The task is to find, among 10 crystals that contain palladium, one whose mean nearest-neighbour distance is 2.561 Å to within 0.010 Å. Each candidate is calculated in turn with PET-OMat-S in UPET.

For each candidate, the mean atomic mass is known in advance. It is listed here.

\begin{tabular}{lr}
\hline
candidate & mean atomic mass (u) \\
\hline
SrLaPd4Ge4 (P4/mmm) & 94.27 \\
Al3Pd5 (Pbam) & 76.63 \\
PdSn (Pnma) & 112.56 \\
NiPdTe4 (P2/m) & 112.59 \\
AgPdSn8 (C222) & 116.40 \\
Fe3Co8Pd (P2/m) & 62.12 \\
InPd2Sn (P4/mmm) & 111.59 \\
Au3PdSn4 (P2/m) & 146.52 \\
Pd4TeS7 (R3) & 64.81 \\
InCuPd2 (P3m1) & 97.80 \\
\hline
\end{tabular}

For crystals that contain palladium, earlier results suggest that the mean nearest-neighbour distance tends to be larger when the mean atomic mass is higher. We let this guide the search.

A calculation for Pd4TeS7 comes first and yields 2.255 Å. The result is below the target. The next candidate should have a higher mean atomic mass, so we take InPd2Sn (111.59 u) and obtain 2.889 Å. The linear estimate from the last two results is a mean atomic mass of about 87.39 u. We take SrLaPd4Ge4, whose mean atomic mass of 94.27 u is nearest, and obtain 2.717 Å. Drawing a straight line through the last two points, we expect the target near a mean atomic mass of 78.56 u. The closest remaining candidate is Al3Pd5, at 76.63 u, which yields 2.563 Å. We have found the crystal we were looking for, which ends the search.